**Screening films that contain indium by band gap**

There are 8 candidates, all films that contain indium. The goal is a band gap of 0.92 eV, with a tolerance of 0.06 eV. Calculations use PBEsol in VASP 6.6.1, one crystal at a time.

Earlier calculations give the mean nearest-neighbour distance of each candidate:

```
candidate      crystal structure                    film  mean nearest-neighbour distance (Å)
InAu2Sn(100)              Pmn2_1                   4.0 Å                                2.779
InPd(110)              CsCl type                  13.8 Å                                2.766
AlIn2N3(010)                Imm2                  15.2 Å                                1.972
InBi(110)            zinc blende                  11.9 Å                                2.897
Hf2In2O7(010)               C2/m                   4.5 Å                                1.979
In5P3N2(100)                Imm2                   3.9 Å                                2.239
Al2InAg3(100)                  –  7 Å, Al at the surface                                2.819
In2SbAs(110)                   –  9 Å, As at the surface                                2.699
```

For films that contain indium, mean nearest-neighbour distance and band gap tend to move in opposite directions. Earlier results show a larger mean nearest-neighbour distance mostly paired with a smaller band gap. This steers the choice.

The opening candidate, InPd(110), yields 0.00 eV. Too low. In2SbAs(110), with a smaller mean nearest-neighbour distance of 2.699 Å, comes next. It yields 0.63 eV. The result is too low. Next is In5P3N2(100), with a smaller mean nearest-neighbour distance (2.239 Å). It gives 1.54 eV. The target of 0.92 eV was not reached. The results point to a mean nearest-neighbour distance between 2.239 Å and 2.699 Å for the wanted crystal. This follows from the rule that guided the search. No untried candidate has a mean nearest-neighbour distance in that window. The best result was 0.63 eV, for In2SbAs(110).